Looking through crystals that contain caesium for the right volume per atom

The aim here is to find, among 11 crystals that contain caesium, one with a volume per atom of 29.28 Å³ to within 2.00 Å³. Each candidate gets its own PBE calculation in VASP, one after the other. The mean atomic mass is already known for every candidate and is listed below.

```
candidate,structure,mean atomic mass (u)
Cs3Pr,Cu3Au type,134.91
CsRh4,Im-3m,108.91
CsV,CsCl type,91.93
CsLa5,P4/mmm,137.91
CsRb2,cubic Laves,101.28
CsBH3,cubic perovskite,29.35
CsGe2S2,Pmc2_1,68.46
Cs3Ge2S3,R-3m,80.02
CsMn2,P6/mmm,80.93
CsSn2,P6/mmm,123.44
CsPbCl3,R32,89.29
```

Among crystals that contain caesium, a higher mean atomic mass has mostly gone with a larger volume per atom in earlier results, so that is our guide here.

We began with CsLa5, whose volume per atom comes out at 52.74 Å³. Too high. Going to a lower mean atomic mass, we tried CsRb2 (101.28 u) and got 100.88 Å³. Contrary to the rule of thumb, CsRb2 took us further from the target. Clearly the mean atomic mass doesn't decide everything, and the search goes on. To bring the value down to the target, we chose a crystal with a lower mean atomic mass, namely CsGe2S2 at 68.46 u. The result is 30.33 Å³. So this is the crystal we were looking for, and the search ends after three runs.